The question is which share of In replaced by Al brings the lattice parameter b of In4SbAs2P (Pmm2) to 8.6959 Å, within 0.0300 Å. Runs with PBE in VASP are used to find it. The search is restricted to 0, 25, 50, 75 and 100 %, since runs are possible at these settings alone.

A first calculation is made at 75 %. It yields 8.3434 Å. Since the value is too low and one run gives no direction, the next run is at 50 %. It yields 8.5031 Å.

A straight line through the last two runs reaches the target at about 20 %. The nearest available setting is 25 %, which gives 8.6941 Å. The target was 8.6959 Å, and this result lies within the tolerance. The search therefore ends.